### Matching a wanted band gap within a set of crystals of three elements

The task is to find a crystal with a band gap of 0.47 eV, within 0.10 eV. There are 11 crystals of three elements to choose from. We calculate them one by one with LDA in VASP 6.6.1.

We start from the mean atomic mass, which is known for all candidates:

| candidate | structure | mean atomic mass (u) |
|---|---|---|
| SrIrTe3 | cubic perovskite | 133 |
| H4IN | P4/nmm | 24 |
| CsPbCl3 | R-3m | 89 |
| SrHI | P4/nmm | 72 |
| CsSe2N | R-3m | 76 |
| KCrF3 | cubic perovskite | 30 |
| Ca2AsI | R-3m | 70 |
| LaPt4Ge12 | Im-3 | 105 |
| RbCaH3 | cubic perovskite | 26 |
| Y2CF2 | P-3m1 | 46 |
| Al3GaSb4 | P-43m | 80 |

The mean atomic mass helps us here. In earlier results for crystals of three elements, crystals with a higher mean atomic mass mostly had a smaller band gap. First we calculate Y2CF2. Its band gap is 1.05 eV. The value is above the target. Next comes Ca2AsI, whose mean atomic mass is higher at 70 u. The result is 1.20 eV. The rule of thumb did not work for Ca2AsI. Its result lies further from the target. The mean atomic mass is only part of the story. We go on. Because the value is too high, the search turns to CsPbCl3, which has a higher mean atomic mass (89 u). The calculation gives 0.35 eV. The straight line through the last two results reaches the target at a mean atomic mass of about 86 u, and Al3GaSb4 (80 u) is closest among those left. It gives 0.44 eV. It is within the tolerance, so the search ends with this crystal.